**Finding the share of P replaced by As that gives MgP4 (P2_1/c) a target refractive index at 193 nm**

We want the refractive index at 193 nm of MgP4 (P2_1/c) to come to 1.69, give or take 0.04, and we look for the share of P replaced by As that does this. Each run is an r2SCAN calculation in VASP. The available settings are 0, 12.5, 50, 75 and 100 %, and no others can be used for a run.

Our first calculation is at 100 %. It gives 1.52. With the first run at one end of the range giving too low a value, the search can only continue toward the other end. The next step is 75 %, which yields 1.68. This is close enough to 1.69, so the search is complete after two runs.